The aim was to find, among 10 films with (100) faces, a crystal whose electron affinity equals 1.54 eV to within 0.10 eV. Each candidate was calculated in turn using PBE in SIESTA 5.4.2. Prior to these calculations, all structures were relaxed with PBEsol.

The table below gives the band gap of every candidate as known from previous calculations.

```json
[
  {"candidate": "ZnCd2S3(100)", "crystal structure": "C2", "film": "18.0 Å", "band gap (eV)": 1.89},
  {"candidate": "NbBiTe4(100)", "crystal structure": "Pmn2_1", "film": "7.6 Å", "band gap (eV)": 0.34},
  {"candidate": "LaScO3(100)", "crystal structure": "Pnma", "film": "5.8 Å", "band gap (eV)": 3.62},
  {"candidate": "Sr2MgB2S6(100)", "crystal structure": "C2/m", "film": "4.8 Å", "band gap (eV)": 1.99},
  {"candidate": "TaNbO5(100)", "crystal structure": "Pmn2_1", "film": "5.8 Å", "band gap (eV)": 2.17},
  {"candidate": "LaClO(100)", "crystal structure": "P4/nmm", "film": "6.1 Å", "band gap (eV)": 4.01},
  {"candidate": "MgZn4O5(100)", "crystal structure": "I-4", "film": "10.8 Å", "band gap (eV)": 1.25},
  {"candidate": "SiGe(100)", "crystal structure": "Imm2", "film": "7.9 Å, H-capped", "band gap (eV)": 1.27},
  {"candidate": "AlIn4As3P2(100)", "crystal structure": "C2", "film": "9.4 Å", "band gap (eV)": 0.98},
  {"candidate": "Zr3S2O4(100)", "crystal structure": "–", "film": "8 Å, S at the surface", "band gap (eV)": 1.35}
]
```

For films with (100) faces, previous calculations indicate that those with a larger band gap mostly have a smaller electron affinity, and the next candidate was chosen on this basis. The search started with TaNbO5(100), yielding 3.81 eV. The result lies above the target. The next candidate, LaClO(100), has a larger band gap (4.01 eV) and gave 1.10 eV. Joining the last two results by a straight line gives a band gap of approximately 3.71 eV for the target. The candidate nearest to this, LaScO3(100) (3.62 eV), returned 1.55 eV. As the value lies within the tolerance, this is the crystal sought, found after three runs.